Search over pressure for a chosen lattice parameter a of TiWO4 (Cmmm)

Target: a lattice parameter a of 6.5947 Å for TiWO4 (Cmmm), within 0.0030 Å. Setting varied: pressure. Each run is calculated with r2SCAN in the unnamed plane-wave code. Runs are available only at the following settings: 0, 2, 4, 6 and 8 GPa.

A first calculation at 0 GPa gives 6.6208 Å. It is known that pressure usually shortens the lattice parameters. As the value so far is too high, 4 GPa is the appropriate next setting. It yields 6.5930 Å.

With this result inside the tolerance, the workflow finishes after two runs. Interpolation between the runs places the exact value of 6.5947 Å at about 3.76 GPa.